For BP (zinc blende), I look for the strain along [111] under uniaxial stress at which the volume per atom comes to 12.09 Å³, within 0.02 Å³, using PBE in ABINIT 10.8.3. I can run the calculations at -1.5, 0, +1.5 and +3 % and at no other settings.

My first run is at +1.5 %. It gives 11.93 Å³. The value so far is too low. Since stretching a crystal usually gives it more volume, I move to +3 %, which gives 12.08 Å³. That is within the tolerance, and the search stops here.